### Search for a target minimum direct gap among crystals that contain lithium

Calculations with PBE in SIESTA are used to identify, among 8 crystals that contain lithium, a crystal with a minimum direct gap of 0.8 eV, within 0.1 eV. Candidates are taken one at a time. These calculations used structures relaxed in advance with r2SCAN. Known values of the mean atomic mass for all candidates are given in the table.

| candidate | structure | mean atomic mass (u) |
|---|---|---|
| NaLiSb2Se4 | Pmm2 | 74 |
| LiNbS3 | R3c | 39 |
| Li2NbSbO6 | P4/m | 32 |
| Li2NbVO6 | P4/m | 25 |
| Li5AgTe3 | P-62m | 58 |
| Li3TaO4 | Pmn2_1 | 33 |
| Li2TaNbO6 | P4/m | 38 |
| LiAg7O4 | R-3m | 69 |

The choice was guided by a trend found in earlier results for crystals that contain lithium: where the mean atomic mass is higher, the minimum direct gap is mostly smaller.

1. The first candidate is Li3TaO4, with a calculated minimum direct gap of 5.6 eV.
2. Since the result is too high, NaLiSb2Se4 is chosen next for its higher mean atomic mass of 74 u. Its calculated value is 0.3 eV.
3. The straight line through the two latest results indicates a mean atomic mass of about 70 u. Among those left, LiAg7O4, at 69 u, is nearest. It yields 0.5 eV.
4. A straight line through the last two results puts the target at a mean atomic mass of about 62 u. Of the remaining candidates, Li5AgTe3 comes nearest, with 58 u, and gives 0.8 eV.

As the result lies within the tolerance, the search ended with this crystal.